The question considered is which strain along [1-100] under uniaxial stress brings the density of SiGe3 (P-6m2) to 4.58 g/cm³, with a tolerance of 0.01 g/cm³. It is answered by AM05 calculations in VASP 6.6.1. The search is restricted to the computed settings, namely -1, 0, +1 and +2 %.

The search begins at +2 %, where the result is 4.52 g/cm³. As stretching a crystal usually lowers its density, and the value obtained so far was too low, the search continued with 0 %. The result was 4.58 g/cm³. This is within the tolerance, and the search ends here.